At which biaxial strain in the (0001) plane does the volume per atom of AlN (wurtzite) reach 10.290 Å³, within 0.020 Å³? This is answered by calculations with PET-MAD-S 1.6 in UPET. Calculations are available only at the following settings: -0.75, 0, +0.75 and +1.5 %.

At 0 %, the starting point, the result is 10.405 Å³. Result so far: too high. Physical basis for the next step: stretching a crystal usually gives it more volume. Next setting: -0.75 %, giving 10.293 Å³. The target is reached within the tolerance after two runs, and the search ends here.